**Search among crystals that contain aluminium for a crystal with a prescribed minimum direct gap**

Calculations with PySCF at the B3LYP level were carried out candidate by candidate to find which of 11 crystals that contain aluminium has a minimum direct gap of 6.844 eV within 0.100 eV. The crystal structures used in these calculations had previously been relaxed at the PBE level. Each candidate's mean atomic mass, known in advance, is listed below.

| candidate | mean atomic mass (u) |
|---|---|
| GaAlP2 (P-4m2) | 40 |
| Al3As2P (Imm2) | 44 |
| Al2AsP (P3m1) | 40 |
| Al3GaSb4 (P-43m) | 80 |
| Al4BiP3 (Amm2) | 51 |
| AlGa2SbP2 (P3m1) | 58 |
| AlInSbAs (R3m) | 85 |
| AlInSbAs (P3m1) | 85 |
| Al3AsP2 (P3m1) | 36 |
| AlGaBi2 (P-4m2) | 129 |
| AlBN2 (P3m1) | 16 |

Since earlier results for crystals that contain aluminium show that a higher mean atomic mass mostly goes with a smaller minimum direct gap, the candidates are chosen with this in mind. The search starts with Al3GaSb4, which yields a minimum direct gap of 1.739 eV. As the result is too low, AlBN2 was taken next because of its lower mean atomic mass, 16 u, and it gives 6.791 eV. This crystal is therefore the one that was looked for, and the search ends after two runs.